The volume per atom of RuGe (P2_13) is to be brought to 13.5 Å³, within 0.1 Å³, by choice of the pressure. Runs at several settings are calculated with SCAN in VASP. Only the settings 0, 2, 4 and 8 GPa can be used for the runs.

First, 0 GPa is tried. This gives 14.1 Å³. Because pressure lowers the volume per atom, a value that is too high indicates on which side the next setting should lie. The setting 2 GPa was taken and yielded 13.9 Å³.

The search is continued in the same direction, to 4 GPa. This gives 13.8 Å³. A straight line through the last two runs reaches the target at about 10.0 GPa. The nearest available setting, 8 GPa, gives 13.6 Å³. Since the tolerance is satisfied, the search stops at this point, after four runs.